Which of the crystals of space group I4/mmm has the wanted minimum direct gap

Among 13 crystals of space group I4/mmm, we looked for one with a minimum direct gap of 2.687 eV, allowing 0.100 eV, and evaluated the candidates one by one with LAK in VASP. The crystal structures had been relaxed beforehand with r2SCAN. Below, each candidate is shown with its known mean atomic mass.

```
candidate,mean atomic mass (u)
Cd4CCl4,67.05
SrC2,37.21
BaO2,56.44
NaAgO,48.95
Li2Ta2CdO7,50.02
Ba3NiO4,66.83
SnPb2S3,104.88
CdPb2Te2Se,143.50
ZnSn4S5,70.05
SiO2,20.03
Zr2Pb3O7,76.34
SnO2,50.24
SnPb2Se3,128.34
```

Among crystals of space group I4/mmm, a higher mean atomic mass has mostly gone with a smaller minimum direct gap in earlier results, and this guides which candidate to try. We started with Ba3NiO4, which gives 2.380 eV. This is too low, so we turned to a crystal with a lower mean atomic mass: SnO2, whose mean atomic mass is 50.24 u, gives 2.619 eV. That is close enough to the target, 2.687 eV, and the search ends with this crystal after two runs.